# Searching crystals of space group R-3m for a target mean nearest-neighbour distance

To identify which of 12 crystals of space group R-3m has a mean nearest-neighbour distance of 2.738 Å within 0.030 Å, we calculate the candidates one at a time with HSE06 in the unnamed code. The table collects the mean atomic mass of the candidates, which we know before starting.

| candidate | mean atomic mass (u) |
|---|---|
| SrPd4O8 | 49 |
| PdIrO2 | 83 |
| CaPd4O8 | 46 |
| Ta3Mo2 | 147 |
| Pd5Pt3 | 140 |
| NbCuN2 | 46 |
| MgPd4O8 | 44 |
| Sn2Pb3S5 | 102 |
| Nb2CrMo3 | 88 |
| Cu5Pt3 | 113 |
| Gd2C | 109 |
| PdRuO2 | 60 |

We rely on earlier results for crystals of space group R-3m, in which a higher mean atomic mass mostly accompanies a larger mean nearest-neighbour distance, to select among the candidates. Starting with PdIrO2, we find a mean nearest-neighbour distance of 2.005 Å. This is too low, so we turn to a crystal with a higher mean atomic mass: Pd5Pt3, with 140 u, gives 2.759 Å. This crystal therefore matches the target of 2.738 Å, and the search stops after two runs.